# Which of the films that contain lithium has the wanted ionisation energy

We search 11 films that contain lithium for one with an ionisation energy of 8.361 eV. A deviation of up to 0.100 eV is accepted. Each candidate is calculated in turn with PBEsol in VASP.

The following table lists the band gap of the candidates. Each value is taken from earlier calculations.

| candidate | crystal structure | film | band gap (eV) |
|---|---|---|---|
| Li2TiF6(001) | P4_2/mnm | 13.4 Å | 4.646 |
| Li2TaNbO6(11-20) | R-3 | 10.3 Å | 3.127 |
| KLiZnS2(100) | I-4m2 | 3.9 Å | 2.634 |
| LiAgF2(11-20) | P6_3/mmc | 7.3 Å | 1.717 |
| Li2HfO3(010) | C2/c | 4.5 Å | 2.181 |
| Na3LiAgBr2Cl3(100) | Imm2 | 6.0 Å | 1.354 |
| LiLa2TaO6(010) | P2_1/c | 5.8 Å | 3.367 |
| LiBeAs(100) | P4/nmm | 7.5 Å | 1.243 |
| Li2CN2(100) | I4/mmm | 5.5 Å | 3.434 |
| Li4WO4(101) | I4/m | 5.8 Å | 1.374 |
| Li3ICl2(100) | I4/mmm | 11.6 Å | 3.229 |

Earlier results for films that contain lithium help here. In them, band gap and ionisation energy mostly increase together. The choice of candidate follows from this.

1. The first crystal tried is Na3LiAgBr2Cl3(100). The result is 4.926 eV.
2. The result is too low. The search moves to a larger band gap. The next candidate is Li2TiF6(001), at 4.646 eV. It yields 8.326 eV.

The result lies within the tolerance. So this is the crystal sought.